**Strain normal to the plane of BaTiO3 (cubic perovskite) as a function of biaxial strain in the (110) plane**

For BaTiO3 (cubic perovskite), the biaxial strain in the (110) plane is sought at which the strain normal to the plane equals 1.90 % to within 0.20 %. Each run uses rigid-ion Morse in LAMMPS. The available settings are limited to -3, -1.5, +1.5 and +3 %.

The first run, at +3 %, gives −1.55 %. So far the value is too low. The next setting, +1.5 %, is chosen on the side indicated by the fact that a crystal that is stretched in a plane usually gets thinner across it, and it gives −0.82 %. A straight line through the last two runs reaches the target at about −4.1 %. The nearest available setting is −3 %, which gives 1.93 %. The result lies within the tolerance, so the search stops here.